This section seeks, among 13 crystals that contain aluminium, a crystal whose Debye temperature equals 208.6 K to within 20.0 K, with each candidate calculated in turn using MACE-MPA-0+D3(BJ) as implemented in MACE. Previous calculations supply the volume per atom of all candidates considered here, which are listed in the following table.

```
candidate     structure  volume per atom (Å³)
GaAlP2           Pmn2_1                20.332
Al5Ga3In2N10         Pm                 9.490
Y2ScAlO6          P-6m2                12.737
Al5InP6            P31m                21.102
Al5In3O12            P1                 9.625
AlGa5In2O12          P1                11.417
InAlSb2           P-4m2                31.634
Al2GaB2As5         Imm2                18.720
Al2In2Sb3P         Pmm2                29.022
YScAl2O6          P-3m1                11.096
Al4SbAsP2           R3m                22.539
HfZnAl2N4            Pm                11.887
Y2Sc2AlN5          R-3m                11.868
```

Among crystals that contain aluminium, a larger volume per atom has mostly gone together with a lower Debye temperature in earlier results, which provides a guide for the search.

Starting with Y2ScAlO6, the calculation gives a Debye temperature of 552.9 K. With the value too high, the next choice is Al2In2Sb3P, which has a larger volume per atom of 29.022 Å³ and gives 230.4 K. Drawing a straight line through the two most recent results places the target near a volume per atom of 30.123 Å³, so InAlSb2, the closest of those left at 31.634 Å³, is calculated next and yields 211.6 K. The search therefore ends with this crystal, which matches the target of 208.6 K after three runs.